## The mean nearest-neighbour distance of Ta2O5 (Cmmm) as a function of biaxial strain in the (100) plane

Using PBEsol in the unnamed code, we look for the biaxial strain in the (100) plane at which Ta2O5 (Cmmm) reaches a mean nearest-neighbour distance of 1.9467 Å, allowing a deviation of 0.0020 Å. It is worth keeping in mind that the runs are limited to a fixed set of settings, namely 0, +1.2, +2.4 and +3.6 %.

The first run, at 0 %, gives 1.9333 Å. Our current result is too low. We know from physics that stretching a crystal usually moves its atoms apart. This points to +1.2 % as the next setting, and the calculation gives 1.9416 Å. Drawing a straight line through the last two results, we expect the target near +1.9 %. We run the closest available setting, +2.4 %, and obtain 1.9496 Å. At this point the target of 1.9467 Å is bracketed by the neighbouring settings +1.2 % and +2.4 %, yet both results still miss the tolerance. The closest result belongs to +2.4 %, namely 1.9496 Å. If we join the two results by a straight line, it crosses the target at about +2.0 %.

Each run mentioned above appears in the table that follows, in the sequence in which it was carried out.

| strain (%) | mean nearest-neighbour distance (Å) |
|---|---|
| 0 | 1.9333 |
| 1.2 | 1.9416 |
| 2.4 | 1.9496 |